## Searching crystals of 6 elements for one with the wanted band gap

Here is the search for a band gap of 5.295 eV, within 0.080 eV, among 10 crystals of 6 elements. The band gap was calculated for one candidate at a time, with HSE06@PBE in GPAW 26.7.0. Bear in mind that the structures were relaxed with a different method, PBE, before these runs. We already have the mean atomic mass for all of them, as listed here.

```
candidate        structure  mean atomic mass (u)
BaSrCaMgGe2O8         P3m1                  40.2
Ba3Mg2ZnB3O9F3          R3                  36.2
Bi6Sb2AsPCl2O8          P1                  90.1
Ba3Mg2CdB3O9F3          R3                  38.4
KLiTa2Al2Bi2O12       I4mm                  53.6
KLi2Ta2Nb2AgO12         R3                  45.0
Ba3Zn3AsPTeO14          P3                  46.3
BaSrCaMgSn2O8         P3m1                  46.8
BaSrCaMgSi2O8         P3m1                  33.8
Ba3Mg2HgB3O9F3          R3                  42.6
```

Within crystals of 6 elements, earlier results point to a smaller band gap for those with a higher mean atomic mass in most cases, so I used that as a guide. The first candidate was Bi6Sb2AsPCl2O8, with a band gap of 1.536 eV. Too low, so I moved to a crystal with a lower mean atomic mass, namely KLi2Ta2Nb2AgO12 (45.0 u), which gave 4.403 eV. The value falls short, which calls for a lower mean atomic mass. BaSrCaMgSi2O8, with 33.8 u, gave 6.451 eV. Going by a straight line through the last two results, the target should lie at a mean atomic mass near 40.1 u. I chose BaSrCaMgGe2O8 (40.2 u), the closest of those not yet tried, and got 5.350 eV. So this is the crystal in question, and the search ended after four runs.